Finding the share of Zn replaced by Cd that gives ZnO (rock salt) a set mean nearest-neighbour distance

This section looks at the mean nearest-neighbour distance of ZnO (rock salt). We look for the share of Zn replaced by Cd where it equals 2.1967 Å, within 0.0100 Å. All runs use PBEsol in the unnamed plane-wave code. The runs are limited to 0, 25, 50, 75 and 100 %.

At 100 %, the first run gives 2.3454 Å. The search started at one end of the range, and the result was too high. That leaves only the settings on one side. I chose 75 % for the next run. The result was 2.3041 Å. From the last two runs, a straight line puts the target near 10 %. We use 0 %, which is nearest. This gives 2.1325 Å. A linear estimate from the last two runs gives about 28 %. The closest setting we have is 25 %. The run there gives 2.2008 Å. This is within the tolerance, and the search is finished.